At what biaxial strain in the plane normal to [111] does the pressure of NbAs (CsCl type) reach 6 GPa, within 1 GPa? Calculations with PBE in the unnamed plane-wave code were used to find out. Bear in mind that we can only look at -2.39, -0.26, +0.76, +2.08 and +2.36 %, since those are the settings for which runs can be done here.

Starting from +0.76 %, the first result is -2 GPa. The value so far is too low. Since stretching a crystal lowers the pressure in it, the next setting to try is -0.26 %, which gives 1 GPa. From the last two runs, a linear estimate places the target at about -1.96 %. At -2.39 %, the closest available setting, the result is 6 GPa. That is close enough to the target of 6 GPa, and the search ends.

Each run discussed above appears in the table below, in the order it was performed.

| strain (%) | pressure (GPa) |
|---|---|
| 0.76 | -2 |
| -0.26 | 1 |
| -2.39 | 6 |